The question now is at which pressure the lattice parameter b of TiPbSO2 (Amm2) reaches 5.66 Å, to within 0.01 Å. I answer it with revTPSS calculations in VASP. I can only run the calculation at 0, 4, 8 and 12 GPa, so I will restrict the search to these settings.

I begin at 8 GPa, which gives 5.55 Å.

I have a value that is too low. Because pressure usually shortens the lattice parameters, the next setting to try is 0 GPa, and it yields 5.65 Å.

This is close enough to the target of 5.66 Å, and the search ends after two runs.